At what biaxial strain in the (110) plane does the density of Sr2VIrO6 (I4/m) reach 6.923 g/cm³, to within 0.010 g/cm³? We answer this with calculations using PBE in VASP 6.6.1. The runs are restricted to 0, +1, +2 and +3 %, and no other settings can be used.

At 0 %, the first calculation gives 7.084 g/cm³. The value so far is too high. Since stretching a crystal usually lowers its density, the next setting should be +2 %, which gives 6.921 g/cm³. This result is close enough to the target, so no further runs are needed. By interpolation between the runs, the setting for exactly 6.923 g/cm³ is about +1.98 %.